Sought: a crystal among 8 crystals of two elements whose minimum direct gap is 2.915 eV, within 0.080 eV. The minimum direct gap is obtained with LDA in VASP, for one candidate at a time. The structures used here were obtained beforehand by relaxation with r2SCAN. For all candidates, the mean atomic mass is known beforehand. The values are listed below.

<table>
<tr><th>candidate</th><th>structure</th><th>mean atomic mass (u)</th></tr>
<tr><td>GaAs</td><td>zinc blende</td><td>72.32</td></tr>
<tr><td>SnS2</td><td>Fd-3m</td><td>60.94</td></tr>
<tr><td>SnO2</td><td>Pbca</td><td>50.24</td></tr>
<tr><td>SnC</td><td>wurtzite</td><td>65.36</td></tr>
<tr><td>SiC</td><td>R3m</td><td>20.05</td></tr>
<tr><td>GeO2</td><td>P6_3/mmc</td><td>34.88</td></tr>
<tr><td>SrS</td><td>rock salt</td><td>59.84</td></tr>
<tr><td>Ga7Te10</td><td>R32</td><td>103.77</td></tr>
</table>

For crystals of two elements, earlier results indicate that the minimum direct gap mostly falls as the mean atomic mass rises. Candidates were therefore chosen on this basis. First, SiC is calculated, giving a minimum direct gap of 3.144 eV. With the result too high, GeO2 is taken next, as its mean atomic mass of 34.88 u is higher. It gives 2.958 eV. The target 2.915 eV is thereby met, so this crystal was taken as the one looked for.